**Choosing the strain along [111] under uniaxial stress for a wanted density of W (bcc)**

Question: at which strain along [111] under uniaxial stress does the density of W (bcc) reach 18.937 g/cm³, within 0.009 g/cm³? Calculations with PET-OMat-S in UPET answer it. Runs are possible only at -2.25, -1.5, -0.75 and 0 %.

Starting at -2.25 % gives 19.061 g/cm³.

The value so far is too high. Since stretching a crystal usually lowers its density, the next run uses -0.75 %, which gives 18.939 g/cm³. This is within tolerance of the target, so the search ends.